# Strain along [1-100] under uniaxial stress and the mean nearest-neighbour distance of MoN (NiAs type)

This section asks one question. What strain along [1-100] under uniaxial stress gives MoN (NiAs type) a mean nearest-neighbour distance of 2.1796 Å, within 0.0004 Å? Runs with PBE in Quantum ESPRESSO settle it. The calculations can be done at -2, -1, 0, +1 and +2 % only.

A first run at -2 % gives 2.1680 Å.
The current result is too low. Because stretching a crystal usually moves its atoms apart, the search turned to -1 %, which gave 2.1724 Å.
By a linear estimate from the last two runs, the target lies near +0.6 %. The closest setting is +1 %. Its result is 2.1785 Å.
The last step went the right way but not far enough. So the next run is at +2 %, further on. It gives 2.1804 Å.
Between the neighbouring settings +1 % and +2 %, the result passes the target of 2.1796 Å. Neither result is within the tolerance. The closest value is 2.1804 Å, from +2 %. A straight line between the two points meets the target at about +1.6 %.